This search concerned the biaxial strain in the (0001) plane needed for YSc2In2N5 (R3m) to reach a density of 6.487 g/cm³, within 0.010 g/cm³. The density was calculated with PET-MAD-S 1.6, using UPET 0.3.1. Runs were possible at -1, 0, +1 and +2 % and at no intermediate or further settings.

A first run was made at 0 % and gave 6.388 g/cm³. At this stage the result was too low. It is known that stretching a crystal usually lowers its density, so the search moved to −1 %. There the value was 6.486 g/cm³. This met the target within the tolerance, which concluded the search.